### Determination of the strain along [001] under uniaxial stress that sets the density of ZrHfO4 (P-4m2)

The task is to find the strain along [001] under uniaxial stress at which the density of ZrHfO4 (P-4m2) reaches 7.97 g/cm³, within 0.01 g/cm³. This is determined by calculations with SevenNet-l3i5 in SevenNet 0.13.0. Settings other than -1.6, -0.8, 0, +0.8 and +1.6 % cannot be run.

Run 1 at 0 % gives 8.02 g/cm³. Stretching a crystal usually lowers its density, and the value so far is too high. The next run accordingly uses +0.8 % and yields 7.97 g/cm³. This meets the target of 7.97 g/cm³ within the tolerance, and the search stops here.